The aim is to find, among 14 crystals that contain antimony, one with a transverse speed of sound of 3.12 km/s to within 0.04 km/s. Each candidate was calculated in turn with PBE+D3 in CP2K 2026.2. The table lists the known mean atomic mass of every candidate.

| candidate | structure | mean atomic mass (u) |
|---|---|---|
| LiSbSe2 | R-3m | 71.7 |
| Al2Ga3Sb3P2 | Imm2 | 69.0 |
| AlBSbAs | R3m | 58.6 |
| LiSbS2 | R-3m | 48.2 |
| InAlSb2 | R3m | 96.3 |
| LiSbTe2 | R-3m | 96.0 |
| Al2Ga3Sb3N2 | Imm2 | 65.6 |
| BaSb2 | P6/mmm | 127.0 |
| Al3GaSb2As2 | Pm | 68.0 |
| Al4Sb2AsP | Pm | 57.2 |
| Ca4SbAs | I4mm | 59.5 |
| Al2SbAs | P-4m2 | 62.7 |
| AlIn3SbAs3 | P3m1 | 89.7 |
| Al3Sb2As | I-4m2 | 66.6 |

Going by earlier results for crystals that contain antimony, candidates with a higher mean atomic mass should mostly have a lower transverse speed of sound, so the choice is made on that basis.

Starting with Al2Ga3Sb3N2, we obtain 2.67 km/s. That is too low, so next is a crystal with a lower mean atomic mass: Al4Sb2AsP, at 57.2 u. It gives 3.14 km/s. This crystal matches the target of 3.12 km/s, and the search stops.